Setting the mean nearest-neighbour distance of Cs2LiGaH4F2 (C2/m) through the choice of strain along [001] under uniaxial stress

The aim is the strain along [001] under uniaxial stress that brings the mean nearest-neighbour distance of Cs2LiGaH4F2 (C2/m) to 2.0561 Å, within 0.0004 Å. Calculations with PET-MAD-S 1.6 in UPET 0.3.1 answer this. The accessible settings are limited to -2, -1, 0, +1 and +2 %.

The first run, at -2 %, gives 2.0597 Å. With the first run at an end of the range and its value too high, the remaining candidates all lie on one side. -1 % comes next and yields 2.0581 Å.

A linear estimate from the last two runs puts the target at about +0.3 %. The nearest setting available is 0 %, which gives 2.0559 Å. This is within tolerance of the target, and the search ends.